The target is a mean nearest-neighbour distance of 2.4174 Å for AlAs (zinc blende), with a tolerance of 0.0030 Å, and the setting to be varied is the pressure. The calculations are done with PBE+D3(BJ) in Quantum ESPRESSO 7.5. Only the settings 0, 2, 4 and 6 GPa are available for the runs.

Starting at 0 GPa, the calculation returns 2.4554 Å. So far the value is too high. Since pressure usually brings the atoms closer together, the next setting should lie on the side that corrects this, and 2 GPa was chosen. It gave 2.4343 Å. A linear estimate from the last two points puts the target at roughly 3.6 GPa. The next run is therefore made at 4 GPa, the nearest available setting, and gives 2.4154 Å. This is close enough to the target to end the search, which took three runs in total.